I searched for the biaxial strain in the (0001) plane at which the calculated volume per atom of HgPt2Te3 (P-3m1) equals 23.792 Å³ within 0.030 Å³. All runs used PBEsol in VASP. Only a fixed set of settings could be run, namely -3, -2, -1 and 0 %.

The first run, at 0 %, gave 24.206 Å³.

The last result was too high, and because stretching a crystal usually gives it more volume, the following run used -1 %. It returned 24.010 Å³.

According to a linear estimate, the target lies at about -2.1 %. The run at -2 %, as close to this as the settings allow, gave 23.796 Å³.

This is within the tolerance, so the search ended there after three runs.